Which of the crystals of space group Cmmm has the required maximum atomic spin moment

We look among 9 crystals of space group Cmmm for one with a maximum atomic spin moment of 3.821 μB, to within 0.100 μB. Each candidate is calculated separately with revPBE in SIESTA.

The table below lists the mean nearest-neighbour distance of each candidate, taken from earlier calculations.

| candidate | mean nearest-neighbour distance (Å) |
|---|---|
| TiTaO4 | 2.0211 |
| NbVO4 | 2.0101 |
| MnFeF4 | 2.1027 |
| TaVO4 | 2.0051 |
| FeNiF4 | 2.0499 |
| VWO4 | 1.9767 |
| FeSnF4 | 2.1552 |
| FeCoF4 | 2.0570 |
| Ti3WO8 | 1.9725 |

Among crystals of space group Cmmm, a larger mean nearest-neighbour distance has mostly gone with a larger maximum atomic spin moment in earlier results, and this guides which candidate to try next. Starting with NbVO4, we obtain 1.671 μB. Since the value is too low, the next choice is MnFeF4, whose mean nearest-neighbour distance of 2.1027 Å is larger. It yields 4.631 μB. A straight line through the last two results suggests a mean nearest-neighbour distance near 2.0774 Å. FeCoF4, at 2.0570 Å, is the nearest remaining candidate and yields 3.780 μB. This crystal meets the target of 3.821 μB within the tolerance, so it is the one we were looking for, found after three runs.